This search looked for a formation energy of -0.777 eV/atom, within 0.050 eV/atom, among 9 crystals of space group C2/m that contain oxygen. The formation energy was computed candidate by candidate with PBE+D3(BJ) in CP2K 2026.2.

The table below records the mean nearest-neighbour distance of each candidate, taken from earlier calculations.

| candidate | mean nearest-neighbour distance (Å) |
|---|---|
| Bi4AsBrO4 | 2.4698 |
| Lu2AlGaO6 | 1.9875 |
| LiPH2O2 | 1.5410 |
| ZnSiO3 | 1.7700 |
| ZnGeO3 | 1.8743 |
| Li2MgGeO4 | 1.9807 |
| Bi4SbBrO4 | 2.5258 |
| Bi4PBrO4 | 2.4424 |
| Li2CdGeO4 | 2.0002 |

The choice of candidates followed a trend seen in earlier results for crystals of space group C2/m that contain oxygen: where the mean nearest-neighbour distance was larger, the formation energy was mostly higher as well.

Candidate 1, ZnSiO3, gave a formation energy of -2.104 eV/atom.

The result lay below the target. The next candidate, Bi4PBrO4, had a larger mean nearest-neighbour distance (2.4424 Å) and gave -0.809 eV/atom.

It matched -0.777 eV/atom within the tolerance, which identified it as the crystal looked for. The search took two runs.